The lattice parameter a of In8Te6SeS (Cmm2) and the pressure that delivers it

We set out to find which pressure gives In8Te6SeS (Cmm2) a lattice parameter a of 7.05 Å, within 0.01 Å, by calculating with r2SCAN in VASP 6.6.1. The choice is limited, as the calculations can be carried out only at 0, 1, 2 and 3 GPa.

The opening run is made at 0 GPa and returns 7.10 Å. At this point the value is too high. It is well established that pressure usually shortens the lattice parameters, so 2 GPa is the sensible next step. It gives 7.00 Å. A straight line through the last two runs reaches the target at about 1.0 GPa. The nearest available setting is 1 GPa, which gives 7.05 Å. That is within the tolerance, so the search stops here.